This part records a search among 8 crystals that contain barium for a density of states near the Fermi level of 0.249 states/eV per atom, within 0.020 states/eV per atom. Each candidate was calculated on its own with PBE+D3 in CP2K. From earlier calculations I already have the volume per atom of every candidate. They are listed here:

```
candidate,volume per atom (Å³)
BaCa3O (Pm-3m),29.9
BaSb2 (P6/mmm),36.1
BaTl2 (P6/mmm),35.2
BaSiGe (R3m),28.2
BaLi2 (P6/mmm),37.8
BaAs2 (P6/mmm),28.3
Ba2CuHgO4 (P4/mmm),19.0
Ba3Al2Si2 (Immm),30.9
```

The choice of candidates follows earlier results for crystals that contain barium: there, those whose volume per atom is larger mostly have a density of states near the Fermi level that is higher as well. First I calculated Ba2CuHgO4 and got 0.092 states/eV per atom. Too low. I picked BaAs2 next, with a larger volume per atom of 28.3 Å³, and obtained 0.476 states/eV per atom. Too high. I picked BaSiGe next, with a smaller volume per atom of 28.2 Å³, and obtained 0.297 states/eV per atom. The search ended with no crystal found. From the rule I followed and the values collected so far, I expected the volume per atom of the wanted crystal to fall between 19.0 Å³ and 28.2 Å³. No candidate left untried has a volume per atom in that interval. Of the crystals I did compute, BaSiGe came closest, with 0.297 states/eV per atom.